This search looked for a crystal among 10 crystals that contain magnesium with an effective electron mass of 0.126 mₑ, within 0.020 mₑ. The effective electron mass was computed one candidate at a time, with LDA in SIESTA 5.4.2. The following table gives the band gap of the candidates, which had been calculated earlier.

| candidate | structure | band gap (eV) |
|---|---|---|
| Mg4AsBr4Cl | P-6 | 2.02 |
| Mg2ZnC3N6 | C2/m | 2.75 |
| Mg2ZnCdO4 | P4/mmm | 0.34 |
| MgS | Cmcm | 2.34 |
| MgZn3O4 | Cc | 1.53 |
| Mg2CdHg2Te5 | I-4m2 | 0.64 |
| MgZnHgS3 | P3m1 | 1.00 |
| Mg3AsH3 | Pm-3m | 1.80 |
| MgZn3Cd3Se7 | R3m | 0.88 |
| MgZnO2 | R3m | 1.88 |

Among crystals that contain magnesium, a larger band gap had mostly come with a larger effective electron mass in earlier results, so this trend was followed when picking candidates. For the first candidate, Mg2CdHg2Te5, the effective electron mass was 0.063 mₑ. To bring the value up, a candidate with a larger band gap was needed. The choice was MgZn3Cd3Se7, at 0.88 eV, and its result was 0.085 mₑ. A linear estimate based on the last two results gave a band gap of about 1.33 eV. The closest remaining candidate, MgZn3O4 at 1.53 eV, gave 0.223 mₑ. From a straight line through the last two results, the target corresponded to a band gap of about 1.07 eV. Among the candidates left, MgZnHgS3 was nearest at 1.00 eV. Its result was 0.135 mₑ. This crystal was therefore the one sought, found after four runs.